Which strain along [100] under uniaxial stress gives MgCu2SiSe4 (Pmn2_1) a density of 4.647 g/cm³, within 0.004 g/cm³, is determined here by calculations with PET-OMat-S in UPET. Runs could be performed at -4.5, -3, -1.5 and 0 % and at no other settings.

The first run, at 0 %, gives 4.569 g/cm³. The value so far was too low. Since stretching a crystal usually lowers its density, the next run moved to -1.5 %, which gave 4.595 g/cm³.

The last two runs, joined by a straight line, point to about -4.5 %. The closest available setting, -4.5 %, gives 4.649 g/cm³. That result is within the tolerance, and no further runs were needed.